**Finding a target surface energy among films that contain tungsten**

The goal is a crystal with a surface energy of 1.3 J/m². A deviation of up to 0.1 J/m² is accepted. There are 15 films that contain tungsten to choose from. We calculate them one by one with r2SCAN in VASP 6.6.1.

The following table lists the mean nearest-neighbour distance of the candidates. All values come from earlier calculations.

| candidate | crystal structure | film | mean nearest-neighbour distance (Å) |
|---|---|---|---|
| WAs(110) | I4_1md | 5.9 Å | 2.5212 |
| Ta2W2Mo(010) | Cm | 4.5 Å | 2.6010 |
| VWSi2Ge2(110) | P4/mmm | 9.1 Å | 2.5362 |
| VWSi4(010) | Cmmm | 11.7 Å | 2.5149 |
| AgW2(001) | Fmmm | 20.8 Å | 2.7140 |
| TaWO4(010) | Cmmm | 3.5 Å | 1.9688 |
| TiW3(100) | C2/m | 8.9 Å | 2.6789 |
| IrW(100) | Pmma | 8.9 Å | 2.6318 |
| Sr2MgWO6(100) | I4/m | 5.5 Å | 1.9527 |
| TiWSi2(100) | Pmn2_1 | 4.0 Å | 2.5054 |
| TaWMo3(010) | Cm | 6.7 Å | 2.6766 |
| WB(110) | I4_1/amd | 4.4 Å | 2.0348 |
| WMoSi3Ge(010) | Amm2 | 9.1 Å | 2.5319 |
| NbAl6W(010) | C2/m | 7.7 Å | 2.6421 |
| WMoN(100) | I-4m2 | 8.5 Å | 2.0895 |

Earlier work on films that contain tungsten shows a trend. A larger mean nearest-neighbour distance mostly comes with a higher surface energy. The next candidate is chosen with this in mind. We start with TiW3(100). The calculated surface energy is 3.2 J/m². The result is too high. We turn to a smaller mean nearest-neighbour distance and choose WB(110) (2.0348 Å). It yields 2.5 J/m². Since the result is too high, Sr2MgWO6(100) comes next. Its mean nearest-neighbour distance of 1.9527 Å is smaller. The calculation gives 1.3 J/m². The crystal matches the target within the tolerance. The search ends.